At which pressure does the effective hole mass of Sr2TiPbO6 (Amm2) come to 1.31 mₑ, within 0.01 mₑ? I used PBE calculations in CP2K 2026.2 to find out. I can only run the calculation at the following settings: 0, 3, 6, 9 and 12 GPa.

A first calculation at 0 GPa gives 1.36 mₑ. At the extreme setting used first, the result was too high. I therefore turned to the remaining side and ran 3 GPa, which gives 1.31 mₑ. That result lies close enough to the target of 1.31 mₑ, and the search stops after two runs.